Reaching a set band gap in K2PdC2 (P-3m1) by adjusting the strain along [0001] under uniaxial stress

Which strain along [0001] under uniaxial stress brings the band gap of K2PdC2 (P-3m1) to 1.42 eV, give or take 0.01 eV? The answer comes from PBE calculations in CP2K 2026.2. The geometries come from an earlier relaxation with PBEsol. Results are available for 0, +0.5, +1 and +1.5 %, and nowhere in between.

The first run, at 0 %, gives 1.33 eV. Starting from an end of the range produced a value that was too low, so all remaining candidates lie on one side. Next in line is +1 %, with a result of 1.39 eV.

A straight line through the last two runs reaches the target at about +1.50 %. The nearest available setting is +1.5 %, which gives 1.42 eV. This is within the tolerance, so the search ends here.